**On the strain along [001] under uniaxial stress required for a given uniaxial stress of Ti2WSnS8 (C2/m)**

At which strain along [001] under uniaxial stress does the uniaxial stress of Ti2WSnS8 (C2/m) come to 0.5 GPa, within 0.1 GPa? Calculations with PET-MAD-S 1.6, carried out in UPET, are used to answer this. Runs are possible at -2, -1, +1 and +2 %, and at no intermediate or other setting.

A first run is made at +1 %. It gives 0.2 GPa. It is known that more stretching needs more tensile stress. As the value so far is too low, the next setting lies on the side this indicates, and the run at +2 % gives 0.9 GPa. No available setting meets the target of 0.5 GPa. The neighbouring settings +1 % and +2 % bracket it, yet both results fall outside the tolerance. The nearest is +1 %, at 0.2 GPa, and linear interpolation between the two places the target at about +1.4 %.